Finding a crystal with a chosen surface energy among films with (001) faces that contain platinum

The search looks among 14 films with (001) faces that contain platinum for one with a surface energy of 2.3 J/m², to within 0.1 J/m². Candidates are calculated one after the other with MEAM in LAMMPS.

The following values of mean nearest-neighbour distance come from earlier calculations on the candidates.

```
candidate,crystal structure,film,mean nearest-neighbour distance (Å)
Ni2Pt(001),Immm,15.5 Å,2.526
Pt2Mo(001),Immm,8.4 Å,2.692
Cu5Pt(001),P2/m,12.5 Å,2.547
Cu2Pt(001),Immm,11.9 Å,2.548
TiPt8(001),I4/mmm,3.9 Å,2.689
CoPt(001),P2/m,12.9 Å,2.601
Pt(001),fcc,17.9 Å,2.756
Ni3Pt2(001),C2/m,12.6 Å,2.514
NiPt3(001),C2/c,6.6 Å,2.652
Ni3Pt(001),C2/m,8.5 Å,2.480
AlPt(001),P2_13,9.8 Å,2.498
PtMo(001),Pmma,19.6 Å,2.724
Cu4Pt(001),Immm,6.6 Å,2.501
VPt2(001),Immm,4.2 Å,2.659
```

In earlier results for films with (001) faces that contain platinum, mean nearest-neighbour distance and surface energy have mostly risen together, a larger mean nearest-neighbour distance going with a higher surface energy. This helps decide which candidate to try.

1. The search starts with Cu5Pt(001), whose surface energy comes out as 1.1 J/m².
2. Since the value is too low, the search turns to a larger mean nearest-neighbour distance, choosing Pt(001) (2.756 Å). It gives 2.3 J/m².

This is the crystal the search was looking for, found after two runs.